**On the pressure required for a given volume per atom in ZrHfV2Si4 (Pmm2)**

The aim is to find the pressure at which ZrHfV2Si4 (Pmm2) has a volume per atom of 15.63 Å³, to within 0.05 Å³. Calculations were carried out with r2SCAN in VASP 6.6.1. The available settings are limited to 0, 2.5, 5 and 10 GPa.

The search begins at 10 GPa, where the result is 14.70 Å³.

So far the value is too low. It is known that pressure lowers the volume per atom. The search therefore continues with 5 GPa, and the result is 15.13 Å³.

The last two runs, joined by a straight line, point to approximately -0.8 GPa. At 0 GPa, the closest available setting, the value is 15.63 Å³.

This agrees with the target of 15.63 Å³ within the tolerance, and the search ends after three runs.